**Minimum direct gap of Al2AsP (P3m1) tuned by biaxial strain in the (0001) plane**

Aim of this series: the biaxial strain in the (0001) plane giving Al2AsP (P3m1) a minimum direct gap of 2.29 eV within 0.03 eV, found from runs with HSE06@PBE in GPAW. The crystal structures had been relaxed with PBE before these calculations. The runs were limited to 0, +1, +2 and +3 %. No other settings were possible.

First run at 0 %: 2.60 eV. The result of the first run, made at an end of the range of settings, was too high. That left only the settings on one side. +1 % was tried next and gave 2.44 eV.

From a straight line through the last two points, the target lay at about +1.9 %. At +2 %, the nearest available setting, the result was 2.28 eV. This result was close enough to the target of 2.29 eV, within the tolerance, and the search was finished.